# Strain along a shortest lattice vector under uniaxial stress required for a target mean nearest-neighbour distance in AlN (single layer)

We want to find the strain along a shortest lattice vector under uniaxial stress that brings the mean nearest-neighbour distance of AlN (single layer) to 1.7945 Å, within 0.0006 Å. The mean nearest-neighbour distance is calculated with PBEsol, using Quantum ESPRESSO. Only the settings -1.6, -0.8, 0, +0.8 and +1.6 % can be used for the calculations.

A first run at 0 % gives 1.7992 Å. With the result too high, the choice of the next setting follows from the fact that stretching a crystal usually moves its atoms apart. Running -0.8 % gives 1.7945 Å. That result is close enough to 1.7945 Å, and the search stops.